The task is to pick out, from 10 crystals of three elements, one with a mean nearest-neighbour distance of 1.985 Å within 0.020 Å. The candidates are calculated singly with r2SCAN in VASP. Each candidate's mean atomic mass is known in advance, and the list is below.

| candidate | structure | mean atomic mass (u) |
|---|---|---|
| TaCoSi | half-Heusler | 89.3 |
| TiMnO3 | R3c | 30.2 |
| La3Cd2Hg | P-3m1 | 140.4 |
| VCdO3 | Pnma | 42.3 |
| W3GeO8 | Pmmm | 62.7 |
| WMo3N4 | P6_3mc | 66.0 |
| CsReO4 | I4_1/amd | 63.9 |
| TaNO | C2/m | 70.3 |
| Zr3Si5C8 | P-4 | 31.9 |
| Ag3PO3 | R3c | 57.5 |

Among crystals of three elements, a higher mean atomic mass has mostly gone with a larger mean nearest-neighbour distance in earlier results, so that is our guide here.

We began with W3GeO8, whose mean nearest-neighbour distance comes out at 1.935 Å.

Too low. Going to a higher mean atomic mass, we tried WMo3N4 (66.0 u) and got 2.145 Å.

Too high. Going to a lower mean atomic mass, we tried CsReO4 (63.9 u) and got 1.967 Å.

This crystal meets the target of 1.985 Å, which completes the search.